Using MACE and MACE-MPA-0, we look for the thickness of a film with (001) faces at which the calculated mean nearest-neighbour distance of WMo2Si6 (Immm) equals 2.580 Å, allowing a deviation of 0.003 Å. The calculations in this exercise can only be run at the following settings: 4.8, 9.6, 14.4 and 19.2 Å.

As a starting point we take 4.8 Å, and the result is 2.515 Å.
Run one took an extreme setting and fell short. Settings on one side are all that is left. Trying 14.4 Å gives 2.571 Å.
The direction was right, the distance too small. Going on to 19.2 Å, we get 2.579 Å.
This lies within the tolerance of the target, so the search ends here.